### Tuning the mean nearest-neighbour distance of ZnS (P6_3mc) through the biaxial strain in the (10-10) plane

Calculations with PBEsol in VASP locate the biaxial strain in the (10-10) plane at which the mean nearest-neighbour distance of ZnS (P6_3mc) comes to 2.3234 Å, accepting a deviation of 0.0008 Å. We compute this quantity only at -0.8, 0, +0.8 and +1.6 %.

Starting at 0 %, we obtain a value of 2.3198 Å.

Because stretching a crystal usually moves its atoms apart and the present value is too low, we choose +0.8 % as the next setting. It gives 2.3232 Å. This result lies within the tolerance, and the search ends.